For 11 crystals that contain tin, the aim is to find one with a maximum zone-centre phonon frequency without LO shift of 265.5 cm⁻¹ (tolerance 6.0 cm⁻¹). The maximum zone-centre phonon frequency without LO shift was obtained one candidate at a time, using rev-vdW-DF2 in CP2K. For each candidate, bulk modulus is already known from earlier calculations and is listed here:

| candidate | bulk modulus (GPa) |
|---|---|
| KSnP (P6_3mc) | 28.4 |
| K2Sn2SbP (P3m1) | 24.7 |
| WSnTe4 (P2/m) | 33.7 |
| HfSnS4 (P-3m1) | 40.1 |
| Ge2Sn2TeSe3 (Pm) | 26.4 |
| SnS2 (CdI2 type) | 37.6 |
| HfSnSe2S2 (Pm) | 32.4 |
| Si3Sn4C (Pm) | 50.8 |
| PtSnS4 (P3m1) | 43.4 |
| TiSnSe4 (C2/m) | 35.0 |
| TaPtSnS6 (P3m1) | 46.6 |

Previous results on crystals that contain tin were used as a guide. For these, a higher bulk modulus has mostly been accompanied by a higher maximum zone-centre phonon frequency without LO shift.

SnS2 was calculated first and gives 319.0 cm⁻¹. To bring the result down, WSnTe4 was tried, having a lower bulk modulus of 33.7 GPa. It gives 169.2 cm⁻¹. A straight line through the last two results puts the target at a bulk modulus of about 36.2 GPa. Of the remaining candidates, TiSnSe4 comes nearest (35.0 GPa), and it gives 259.7 cm⁻¹. The result lies within tolerance, so this is the crystal being searched for.